Search among crystals of space group P2_1/c for a target volume per atom

This memo sets out a search among 10 crystals of space group P2_1/c for a volume per atom of 20.57 Å³ within 0.50 Å³, calculating one candidate at a time with r2SCAN+rVV10 in the unnamed code. For guidance, the mean atomic mass of each candidate, already known, is tabulated below.

```
candidate  mean atomic mass (u)
FeAsS                        54
OsAsS                        99
PdN2O6                       26
RuAsS                        69
SiHCl2                       25
MgSiO3                       20
BaSnS2                       80
TiO2                         27
PdSeS                        72
HC2                           8
```

Earlier results for crystals of space group P2_1/c show that those with a higher mean atomic mass mostly have a larger volume per atom. This guides the choice of candidates.

The first candidate is BaSnS2, with a volume per atom of 28.80 Å³. Being too high, this points towards a lower mean atomic mass. The candidate TiO2, with a mean atomic mass of 27 u, gives 9.59 Å³. The straight line through the two latest results meets the target at a mean atomic mass of about 57 u. Among the remaining crystals FeAsS, with 54 u, is closest, and its result is 14.09 Å³. Next comes PdSeS, chosen for its higher mean atomic mass of 72 u because the last result was too low, and it yields 20.55 Å³. This crystal meets the requirement, and no further candidates need checking.